I sought the thickness of a film with (110) faces at which the mean nearest-neighbour distance of MgSiN2 (I-42d) reaches 1.7991 Å within 0.0020 Å, using PBEsol calculations in VASP. Calculations can be carried out only at the following settings: 4.9, 6.5, 8.2 and 9.8 Å.

The initial calculation at 4.9 Å resulted in 1.7671 Å. My first run, at an end of the range of settings, fell short of the target. With every remaining setting on one side of it, I continued with 8.2 Å and obtained 1.7924 Å. The value moved toward the target without reaching it. I therefore continued to 9.8 Å and obtained 1.7992 Å. The result agrees with the target within the tolerance, and the search was complete after three runs.